Question: which of 12 crystals that contain indium has an elastic constant C12 of 26.73 GPa, within 3.00 GPa? The elastic constant C12 is calculated for one candidate at a time, with PBE in VASP. From previous calculations, the formation energy of each candidate is listed below.

```
candidate,structure,formation energy (eV/atom)
In4Sb3As,P-43m,-0.1398
InAlN2,P4/mmm,-0.1715
Al2In3SbAs4,R3m,-0.2463
AlInP2,R3m,-0.4022
InBi,zinc blende,0.0062
GaInS3,R3c,-0.4851
Al2InCuO4,P-6m2,-2.1099
TaInO2,P-6m2,-1.8357
MgIn2O4,spinel,-1.8858
In3Ni,P4/mmm,0.0029
LiIn2Rh,Heusler,-0.4122
InAg2Au,Heusler,-0.0533
```

For crystals that contain indium, earlier results link a higher formation energy with a lower elastic constant C12 in most cases. Candidates are picked with this in mind.

First candidate: TaInO2, with an elastic constant C12 of 110.73 GPa. Since the value is too high, a crystal with a higher formation energy is chosen next. This is InBi, with 0.0062 eV/atom, and it gives 24.64 GPa. This is the crystal that was looked for, so the search stops here.